The question is at which biaxial strain in the (0001) plane the maximum atomic spin moment of VSn3SeS7 (P3m1) reaches 1.558 μB, within 0.010 μB. I answered it with LDA calculations in CP2K. All geometries had been relaxed with rev-vdW-DF2 before I ran these calculations. I can only run the calculations at -2, -1, 0, +1 and +2 %, so the answer has to come from one of those settings.

I started at 0 % and got 1.499 μB. This is below the target, but one run isn't enough to know where to go, so the second run was at +2 %, giving 1.616 μB. From a linear estimate on the last two runs, the target should be at about +1.0 %. I went with +1 %, the nearest option, and it gives 1.562 μB. Since this is within the tolerance, I ended the search here.